The aim was to find the pressure that brings the mean nearest-neighbour distance of Li2S (antifluorite) to 2.3977 Å, within a tolerance of 0.0050 Å, on the basis of PBEsol calculations carried out in Quantum ESPRESSO. Runs can be carried out only at 0, 1.5, 3 and 6 GPa, with no intermediate settings.

We began at 0 GPa, which yields 2.4487 Å.

So far the value is too high. It is known that pressure usually brings the atoms closer together, and the search therefore continues with 3 GPa, for which we obtain 2.3977 Å. The result lies close enough to 2.3977 Å to fall within the tolerance, and no further runs are needed.